The aim is to find the biaxial strain in the (0001) plane at which the volume per atom of YAlO3 (P3m1) reaches 12.423 Å³, within 0.006 Å³. This is determined with PBE calculations in CP2K. Runs are available at -1, 0, +1 and +2 % and at no intermediate or further settings.

The first run, at 0 %, gives 12.470 Å³. It is known that stretching a crystal usually gives it more volume. With the current value too high, this points to −1 % as the next setting. The run gave 12.426 Å³. This meets the target within the tolerance. The search stops here, with two runs made in total.